The question here is at which pressure the density of FePdAs2Se2 (P2_1) reaches 8.03 g/cm³, within 0.03 g/cm³. We answer it with LDA calculations in SIESTA. Calculations are possible at 0, 2.5, 5, 7.5 and 10 GPa, and at no other settings.

Running at 0 GPa first, we obtain 7.77 g/cm³. The current result is too low. It is known that pressure raises the density, so the search continues with 5 GPa. This gives 8.04 g/cm³. This is within the tolerance of the target, so the search stops here. Interpolated between runs, the setting for exactly 8.03 g/cm³ comes to about 4.81 GPa.